Finding the share of In replaced by Ga that gives AlIn3P4 (Amm2) its wanted lattice parameter a

The task: find the share of In replaced by Ga that gives AlIn3P4 (Amm2) a lattice parameter a of 3.8981 Å, within 0.0100 Å. We use LDA in CP2K. The available runs use 0, 33.3, 66.7 and 100 %, and nothing lies in between.

The first run, at 0 %, gives 4.0552 Å.

The search starts at the end of the available range, but the value there is too high. As a result, every remaining candidate lies on one side, and 66.7 % comes next. It yields 3.8985 Å. The search ends here, since the result matches 3.8981 Å within the tolerance.